The strain along [11-20] under uniaxial stress required for Zr2HfSe3S3 (P3m1) to have a band gap of 0.559 eV, within a tolerance of 0.030 eV, is found through a series of r2SCAN+D3(BJ) calculations in GPAW 26.7.0. Calculations are available only at the settings -4.5, -3, -1.5 and 0 %.

The first run, at 0 %, gives 0.920 eV. The value from the first run, made at the end of the available range, is too high. The search accordingly moves to the settings that remain on one side, beginning with -1.5 %, which gives 0.742 eV. The last two runs, joined by a straight line, point to roughly -3.0 %. At -3 %, the closest setting that can be used, the result is 0.546 eV. The target of 0.559 eV is thereby met within the tolerance, and the search ends after three runs.